At which biaxial strain in its plane does the band gap of InSe (single layer) reach 1.284 eV, within 0.010 eV? This is determined by calculations with PBE in GPAW. No settings other than -0.5, 0, +0.5 and +1 % were considered in the calculations.

At 0 %, the first run yields 1.451 eV. This is too high, and the direction cannot be told from one run, so a second run is made at +1 %, giving 1.283 eV. With 1.283 eV at +1 %, the target is reached. The search required two runs. An interpolation between the runs gives about +0.994 % for exactly 1.284 eV.